Problem: which of the 14 crystals of space group Cmc2_1 has a band gap of 0.97 eV, to within 0.05 eV? The band gap is calculated with r2SCAN+rVV10 in VASP, one candidate at a time. The mean atomic mass, already known for each candidate, is listed below.

```
candidate  mean atomic mass (u)
Sn4Te3S                  111.21
HfGeTe4                  126.92
ScHO2                     19.49
GeSn3Se4                  93.08
CrH2O2                    17.20
SnS                       75.38
Na2S3                     28.43
ZrGeTe4                  112.38
GeSnTe4                  116.96
SnSe                      98.84
ScInTe3                  108.52
Na2Se2S                   47.20
Na2Se3                    56.58
Cs2S3                     72.40
```

We are guided by earlier results for crystals of space group Cmc2_1: where the mean atomic mass is higher, the band gap is mostly smaller.

The calculation for Na2S3, taken first, gives 1.49 eV.

Above target, so the next candidate has a higher mean atomic mass. This is Na2Se2S, at 47.20 u, giving 0.99 eV.

This is the crystal we were looking for, so the search ends here.